### The biaxial strain in the (100) plane that gives Ba3Al2Si2 (Immm) a chosen mean nearest-neighbour distance

At which biaxial strain in the (100) plane does Ba3Al2Si2 (Immm) have a mean nearest-neighbour distance of 2.9079 Å, to within 0.0020 Å? We address this with PET-OMAD-S calculations in UPET 0.3.1. The set of possible settings was limited to -3, -1.5, 0, +1.5 and +3 %.

The starting point is 0 %. It gives 2.9328 Å.

The value obtained so far is too high. Since stretching a crystal usually moves its atoms apart, the search moves to -3 %. This run gives 2.9079 Å.

The result falls within the tolerance. In total, the search took two runs.